The question here is at which pressure the band gap of Li2AlAgN2 (Pmn2_1) reaches 0.34 eV, within 0.01 eV. We answer it with PBE calculations in VASP. The available settings for this search are 0, 3, 6 and 12 GPa, so the answer has to be taken from these alone.

A first calculation at 0 GPa gives a value of 0.37 eV. With the first run at the extreme setting and its value too high, there is no room to move outward. The search proceeds with 3 GPa and obtains 0.35 eV. This is within the tolerance of the target, so the search ends here.